For LuTaO4 (P-4m2), the pressure is sought at which the lattice parameter c equals 5.2379 Å to within 0.0200 Å. The lattice parameter c is calculated with PET-OMAD-S using UPET. Calculations could be carried out only at the following settings: 0, 5, 10 and 15 GPa.

The first run, at 0 GPa, gave 5.4108 Å.

Since the value so far is too high and pressure usually shortens the lattice parameters, the search continued with 5 GPa. This run gave 5.2515 Å. The result agrees with the target of 5.2379 Å within the tolerance, so no further runs are needed. The search took two runs.